Calculations with PBEsol in the unnamed plane-wave code are used to determine the strain along [001] under uniaxial stress at which Cd3Pd (Cu3Au type) attains a density of 10.18 g/cm³, to within 0.01 g/cm³. Only the settings -3, -1.5, 0, +1.5 and +3 % are open to calculation, which means that the value in question has to be located within this fixed set.

The search opens with a run at 0 %, which gives 10.23 g/cm³. It is known that stretching a crystal usually lowers its density. With the current value too high, this fixes the side on which the search must continue, and the run with +1.5 % returned 10.21 g/cm³. On a linear estimate based on the last two runs the target lies at roughly +3.8 %. Of the settings available, +3 % comes closest, and there the result is 10.18 g/cm³. The result falls within the tolerance of the target, and the search is complete after three runs.